At what biaxial strain in the (0001) plane does Sb2TeSe2 (R3m) reach a maximum zone-centre phonon frequency without LO shift of 186 cm⁻¹, to within 1 cm⁻¹? Calculations with PBE+D3(BJ) in VASP can settle this. You can't pick an arbitrary value here. Runs are possible only at -1.5, 0, +1.5 and +3 %.

A first calculation at +3 % comes out at 179 cm⁻¹. Since the opening run sat at an extreme of the available settings and fell short, there is only one direction left to go. The next choice is therefore 0 %, which gives 191 cm⁻¹.

Drawing a straight line through the last two points puts the target near +1.2 %. The closest setting I can use is +1.5 %, and it gives 185 cm⁻¹. That is within the tolerance, so the search stops here.